We search 8 crystals of four elements for one with a bulk modulus of 249.76 GPa, give or take 7.00 GPa, running PET-OMat-S in UPET 0.3.1 for one candidate at a time. The table lists the volume per atom of every candidate, taken from earlier calculations.

| candidate | structure | volume per atom (Å³) |
|---|---|---|
| InAuTeSe | R3m | 32.096 |
| CaMgTa2N4 | I-4m2 | 11.196 |
| YVPb2O6 | Amm2 | 16.213 |
| ZnCdNi4O8 | I-4 | 10.849 |
| TlFeAg2S4 | I-4 | 23.624 |
| Ti2CrC2N | I4mm | 9.562 |
| CeYCo4Si4 | C2/m | 14.899 |
| Co4NiCu2Ir | P2/m | 11.702 |

The choice follows a trend from earlier results: in crystals of four elements, the volume per atom and bulk modulus mostly move in opposite directions, so a larger volume per atom points to a lower bulk modulus.

Co4NiCu2Ir goes first, with a bulk modulus of 188.44 GPa. The result lies below the target. Next is ZnCdNi4O8, whose volume per atom is smaller (10.849 Å³), and it yields 133.77 GPa. The result for ZnCdNi4O8 moves away from the target, against the rule of thumb. So the volume per atom is not all that counts, and we continue. Since the value is too low, we try Ti2CrC2N, which has a smaller volume per atom (9.562 Å³). Result: 247.47 GPa. The result meets the target of 249.76 GPa, so this crystal is the answer.